A crystal with a lattice parameter a of 3.22 Å, to within 0.02 Å, is to be found among 13 crystals of the CsCl type that contain oxygen. Each candidate is calculated in turn with PBE in VASP 6.6.1. Below, the mean atomic mass, already known for every candidate, is listed.

<table>
<tr><th>candidate</th><th>mean atomic mass (u)</th></tr>
<tr><td>HgO</td><td>108.3</td></tr>
<tr><td>TmO</td><td>92.5</td></tr>
<tr><td>OsO</td><td>103.1</td></tr>
<tr><td>SrO</td><td>51.8</td></tr>
<tr><td>CuO</td><td>39.8</td></tr>
<tr><td>GaO</td><td>42.9</td></tr>
<tr><td>AlO</td><td>21.5</td></tr>
<tr><td>RhO</td><td>59.5</td></tr>
<tr><td>AsO</td><td>45.5</td></tr>
<tr><td>FeO</td><td>35.9</td></tr>
<tr><td>BiO</td><td>112.5</td></tr>
<tr><td>IrO</td><td>104.1</td></tr>
<tr><td>NiO</td><td>37.3</td></tr>
</table>

Among crystals of the CsCl type that contain oxygen, a higher mean atomic mass has mostly been found together with a larger lattice parameter a in earlier results, and the selection was guided accordingly. The calculation for the first candidate, TmO, yields 2.91 Å. Since the value is too low, a candidate with a higher mean atomic mass is chosen. BiO (112.5 u) gives 3.22 Å. The target of 3.22 Å is matched within the tolerance by this crystal, and the search was closed after two runs.